This memo describes a search among 12 films with (10-10) faces for one with a surface energy of 0.86 J/m², within 0.07 J/m². Candidates are calculated one by one with PET-OMAD-S in UPET 0.3.1. The table below lists the mean nearest-neighbour distance of each candidate, as known from earlier calculations.

| candidate | crystal structure | film | mean nearest-neighbour distance (Å) |
|---|---|---|---|
| Zn3Se2S(10-10) | P6_3mc | 6.9 Å | 2.3220 |
| Ru(10-10) | hcp | 11.7 Å | 2.6059 |
| MgAg(10-10) | R-3m | 3.5 Å | 2.7552 |
| Sc2GaN3(10-10) | P-3m1 | 5.4 Å | 1.9515 |
| ZnO(10-10) | wurtzite | 14.0 Å | 1.9273 |
| PdBi(10-10) | NiAs type | 11.2 Å | 2.7828 |
| AuSn(10-10) | NiAs type | 7.6 Å | 2.7658 |
| CuRu(10-10) | R-3m | 5.3 Å | 2.4943 |
| LuTe(10-10) | NiAs type | 10.4 Å | 2.9391 |
| Zn(10-10) | hcp | 6.9 Å | 2.6174 |
| GaN(10-10) | wurtzite | 5.5 Å | 1.8465 |
| CuAu5Sn6(10-10) | P-3m1 | 3.7 Å | 2.7093 |

Previous results for films with (10-10) faces suggest that a larger mean nearest-neighbour distance is mostly accompanied by a lower surface energy. The next candidate is chosen on this basis. A first calculation, for CuRu(10-10), gives 2.35 J/m². With the result too high, a candidate with a larger mean nearest-neighbour distance is selected, namely LuTe(10-10) at 2.9391 Å. It yields 0.52 J/m². A linear estimate from the last two results places the target near a mean nearest-neighbour distance of 2.8565 Å. The closest remaining candidate is PdBi(10-10), at 2.7828 Å. Its result is 0.67 J/m². Drawing a straight line through the two most recent results gives a mean nearest-neighbour distance of roughly 2.5848 Å. Among those left, Ru(10-10) (2.6059 Å) is nearest and yields 3.19 J/m². A straight line through the last two results puts the target at a mean nearest-neighbour distance of about 2.7695 Å. Of the remaining candidates, AuSn(10-10) comes nearest (2.7658 Å), and it gives 0.65 J/m². Using a linear estimate from the last two results, the target corresponds to a mean nearest-neighbour distance of about 2.7526 Å. MgAg(10-10) is closest with 2.7552 Å, and its calculation yields 0.90 J/m². This crystal matches the target of 0.86 J/m² within the tolerance. The search ends after six runs.